Search among crystals of four elements for a target band gap

The target is a band gap of 1.43 eV, within 0.10 eV. The candidates are 10 crystals of four elements. Each run uses r2SCAN in VASP 6.6.1 on one candidate. The candidates and their known mean atomic mass are listed below.

| candidate | structure | mean atomic mass (u) |
|---|---|---|
| Cu2HgSnTe4 | Ama2 | 119.60 |
| AlGa2InO6 | R3 | 37.72 |
| La2Sc2N3F3 | Pm | 46.67 |
| Cs4GeSnCl12 | R-3m | 63.80 |
| Zn5HgSe2S4 | Cm | 67.81 |
| ZrHf2Pb3O9 | P4/mmm | 80.92 |
| HfTa2SiC2 | P-3m1 | 98.75 |
| Zr2TiPb3O9 | Cmmm | 66.39 |
| Ba2TaAlO6 | Fm-3m | 57.86 |
| ScAl2GaSe6 | R3 | 64.25 |

The choice of candidates is guided by earlier results. For crystals of four elements, those with a higher mean atomic mass mostly have a smaller band gap.

Candidate 1 is AlGa2InO6, with a band gap of 3.39 eV. The result is too high. So the search turns to a higher mean atomic mass. The choice is Zn5HgSe2S4, at 67.81 u. Its result is 1.37 eV. The target of 1.43 eV is reached within the tolerance. This crystal is the answer, found after two runs.